Which of 10 crystals of space group Cmcm has a band gap of 7.8 eV, within 0.2 eV? We answer this by calculating the band gap of one candidate after another with HSE06@PBE in GPAW. All structures used here were relaxed beforehand with PBEsol.

The mean atomic mass, known beforehand for all candidates, is given in the table below.

```
candidate,mean atomic mass (u)
MgZrO3,33
AgNbO3,50
Cs2PbO3,87
NaBH4,6
LaAlO3,43
SrCaZnN2,44
NaClO4,20
La3ReO8,61
Rb2PbO3,71
K2PbO3,56
```

Among crystals of space group Cmcm, a higher mean atomic mass mostly goes with a smaller band gap, according to earlier results. The search uses this trend.

We start with SrCaZnN2, which gives 1.8 eV. Since the result falls short of the target, the next candidate has a lower mean atomic mass. This is NaBH4 (6 u), which gives 7.8 eV. This matches the target of 7.8 eV, so the search ends with this crystal.